Which of 12 crystals of space group P4/mbm has a density of 10.256 g/cm³, to within 0.200 g/cm³? The density is obtained candidate by candidate from PBE calculations in CP2K 2026.2. For each candidate, the mean atomic mass is available in advance:

```
candidate,mean atomic mass (u)
Lu2InNi2,116.4
Al3Ge2,45.2
Hf2AlNi2,100.3
NaTaO3,50.4
NaNbO3,32.8
Y2MgSb2,89.1
Lu2InPd2,135.5
SrTiO3,36.7
YB2C2,26.9
La2InNi2,102.0
Sr2ZrTiO6,41.0
CsSnI3,126.5
```

For crystals of space group P4/mbm, previous results show a higher density in most cases where the mean atomic mass is higher. This relation directs the search. The search begins with NaTaO3, whose density comes out as 6.949 g/cm³. The value lies below the target. The search therefore moves to Hf2AlNi2, with a higher mean atomic mass of 100.3 u, and obtains 10.364 g/cm³. This crystal thus meets the target of 10.256 g/cm³ within the tolerance and ends the search after two runs.